Which of 14 crystals that contain cobalt has a density of 5.261 g/cm³, within 0.300 g/cm³? We calculate the density with MACE-MPA-0 in MACE, one candidate at a time.

Here is the mean atomic mass of each candidate, known before the search begins.

```
candidate            mean atomic mass (u)
Co2NiRuSi8 (P4/mmm)                    42
Fe3Co2 (C2/m)                          57
CoCuMo2 (P3m1)                         79
Fe3Co3Pt2 (Pmmm)                       92
VCo3 (Cu3Au type)                      57
Y2Ga8Co (P4/mmm)                       72
MnCoB2 (Pmn2_1)                        34
CoNi6Sn (P4/mmm)                       66
Co5W2Mo (Cmmm)                         95
Mn7Co (Cmmm)                           55
KMg9Co2 (P6/mmm)                       31
Al8CoNi4Ag (P2/m)                      44
AlCo4SiO8 (F-43m)                      30
CoGe (C2/m)                            66
```

When choosing among crystals that contain cobalt, it helps that a higher mean atomic mass has mostly gone with a higher density in earlier results for such crystals. We let this guide the search. First up is CoCuMo2. Its density is 9.348 g/cm³. The value lies above the target, so we turn to Al8CoNi4Ag, whose mean atomic mass of 44 u is lower. It comes out at 5.306 g/cm³. That makes this crystal the one we wanted, and the search is done.